Search of crystals of space group I-42d for a target minimum optical phonon frequency

This memo records a search among 13 crystals of space group I-42d for a minimum optical phonon frequency of 61.1 cm⁻¹ within 3.0 cm⁻¹, calculating one candidate at a time with PET-OMAD-S in UPET. For each candidate, volume per atom is already available from earlier calculations:

```
candidate,volume per atom (Å³)
MgSnAs2,27.57
GaCuS2,18.27
GaCuSe2,21.48
CuSiP2,17.46
GePbP2,23.49
GaAgTe2,30.00
NaGaS2,22.56
LiAlTe2,29.43
CuBTe2,21.30
LiGaS2,19.68
MgCdO2,13.88
KGaS2,24.77
AgInTe2,33.16
```

The choice of candidate follows a trend seen in earlier results for crystals of space group I-42d. There, a larger volume per atom mostly comes with a lower minimum optical phonon frequency. Starting with AgInTe2, the calculated minimum optical phonon frequency is 32.5 cm⁻¹. Since the value falls short of the target, KGaS2 is chosen next for its smaller volume per atom of 24.77 Å³. Result: 62.4 cm⁻¹. This crystal satisfies the requirement, so no further candidates are checked. Total: two runs.